Which of 10 crystals that contain tellurium has a Fermi velocity of 3.412 ×10⁵ m/s, within 0.200 ×10⁵ m/s? We calculate the Fermi velocity with PBE in Quantum ESPRESSO 7.5, one candidate after another. For the structures, we rely on a prior relaxation with PBEsol.

The mean atomic mass of each candidate is already known and appears in the following table.

```
candidate,mean atomic mass (u)
GaAuTeSe (P3m1),118
Co2TeO (P3m1),65
HgTe (rock salt),164
LiCoTe2 (R-3m),80
HgPbTeSe (R3m),154
ZnCoTe2 (R3m),95
ZnTe (rock salt),96
NaSbTe2 (P4/mmm),100
CdTe (rock salt),120
GaInTeSe (P3m1),98
```

Among crystals that contain tellurium, a higher mean atomic mass mostly goes with a higher Fermi velocity, according to earlier results. The search uses this to pick the next candidate.

Our first calculation, for GaInTeSe, gives a Fermi velocity of 6.395 ×10⁵ m/s. Since the result is too high, the next candidate has a lower mean atomic mass. We choose Co2TeO (65 u) and obtain 1.968 ×10⁵ m/s. The last two results, joined by a straight line, point to a mean atomic mass of about 76 u. Among the candidates left, LiCoTe2 with 80 u is nearest, and its result is 2.652 ×10⁵ m/s. From a linear estimate through the last two results, the target lies at a mean atomic mass of about 97 u. The closest remaining crystal, ZnTe (96 u), gives 6.653 ×10⁵ m/s. The result is too high. A lower mean atomic mass points to ZnCoTe2, with 95 u, and the calculation gives 3.536 ×10⁵ m/s. The value lies within the tolerance, so this is the crystal in question and no further candidates need checking.